# Which of the crystals of space group Cm that contain oxygen has the wanted band gap

Aim: among 12 crystals of space group Cm that contain oxygen, find one with a band gap of 2.05 eV, within 0.10 eV. Candidates are calculated one by one with rSCAN in Quantum ESPRESSO 7.5. Geometries come from an earlier relaxation with r2SCAN.

The table lists the mean atomic mass of each candidate, which is already known.

```
candidate   mean atomic mass (u)
Zn5CdO6                    44.61
BaSrTi2O6                  41.67
NbVO5                      31.98
Mg5CdO6                    27.49
Mg3Zn2CdO6                 34.34
Zn2CdO3                    48.53
ZrHf2TiO8                  52.01
CrW3O12                    49.72
W3MoO12                    52.47
MgZnCdO3                   41.68
ReW3O12                    58.11
Sc2TaNbO8                  40.98
```

Earlier results suggest a rule for crystals of space group Cm that contain oxygen. Those with a higher mean atomic mass mostly show a smaller band gap, and the next candidate is picked accordingly.

Mg5CdO6 is calculated first and gives 2.62 eV. Too high. The next candidate should have a higher mean atomic mass, so NbVO5 (31.98 u) is tried. It gives 2.06 eV. Having found the crystal that meets the target, the search stops after two runs.